The task: find the strain along [110] under uniaxial stress that gives ZrTi2Pb3O9 (P4mm) a minimum direct gap of 2.56 eV, within 0.02 eV. We calculate with PBE in Quantum ESPRESSO. The runs exist for 0, +1, +2 and +3 %, and for no other settings.

At +1 % the calculation gives 2.73 eV. The value is too high. One run does not show which way to go, so we try +3 %. It gives 2.40 eV. The linear estimate from the last two runs is about +2.0 %. The nearest setting we can use is +2 %. The result is 2.57 eV. The result is within the tolerance, so no further run is needed.